This section finds the share of Cd replaced by Hg giving LaCd (CsCl type) a lattice parameter c of 6.746 Å, within 0.003 Å, using r2SCAN calculations in VASP. No runs are provided outside the set 0, 33.3, 66.7 and 100 %.

A first calculation at 0 % gives 6.798 Å.

The search started at an end of the setting range. That run gave a value above the target, so the remaining candidates all lie on one side of it. 33.3 % is next and gives 6.774 Å.

A straight line through the last two runs reaches the target at about 72 %. The nearest available setting is 66.7 %, which gives 6.771 Å.

The previous step was too small. Going further, to 100 %, gives 6.747 Å.

The result matches 6.746 Å within the tolerance. The search ends after four runs.